The task is to find which of 13 crystals of space group C2/m that contain oxygen has a density of 5.539 g/cm³, within 0.100 g/cm³. The density is calculated for one candidate at a time with MACE-MPA-0+D3(BJ) in MACE 0.3.16.

Already known for every candidate is the mean atomic mass, listed here:

| candidate | mean atomic mass (u) |
|---|---|
| LaYO3 | 55.2 |
| AlInCu2O4 | 41.6 |
| Cd2As2O7 | 44.2 |
| Li2TaNbO6 | 38.4 |
| Sc2O3 | 27.6 |
| Cd2P2O7 | 36.3 |
| Ca6Si2SO | 34.5 |
| TaNbO5 | 50.6 |
| In2Ge2O7 | 44.3 |
| HgSiO3 | 55.3 |
| CdCu2SnO4 | 52.8 |
| LiHf2BiO6 | 66.9 |
| Ca2TaBiO6 | 56.6 |

In crystals of space group C2/m that contain oxygen, the density is mostly higher when the mean atomic mass is higher, as earlier results show. The search uses this trend to pick candidates. The search starts with LiHf2BiO6, which gives 7.279 g/cm³. Too high. The next candidate, CdCu2SnO4, has a lower mean atomic mass of 52.8 u and gives 6.119 g/cm³. Linear estimate from the last two results: a mean atomic mass of about 45.7 u. Nearest candidate left: In2Ge2O7, with 44.3 u, giving 5.549 g/cm³. The value meets the target 5.539 g/cm³ within the tolerance, so this crystal is the result of the search.